The goal is the biaxial strain in the (110) plane at which MoSi (P2_13) has a density of 7.218 g/cm³, to within 0.020 g/cm³. Each run uses PBE in VASP 6.6.1. Calculations can be done for -1.2, 0, +1.2 and +2.4 % and for no other setting.

We start at 0 % and get 7.096 g/cm³.

So far the result is too low. We know that stretching a crystal usually lowers its density. That points to -1.2 %, which gives 7.209 g/cm³. The target is 7.218 g/cm³, and this result lies within the tolerance. We stop here.